I ask at which share of Ba replaced by Sr the volume per atom of Ba3Si6N2O12 (P-3) reaches 13.091 Å³, within 0.050 Å³, and answer it with r2SCAN calculations in VASP. The available settings are limited to 0, 33.3, 66.7 and 100 %. No other settings can be run.

I start at 0 % and obtain 13.814 Å³.
I began at an extreme setting, and the value came out too high. That leaves the settings on a single side, and of these I take 66.7 % next. The result is 13.088 Å³.
The result falls inside the tolerance, and I stop the search at this point.
Exactly 13.091 Å³ would, by interpolation between the runs, lie at about 66.4 %.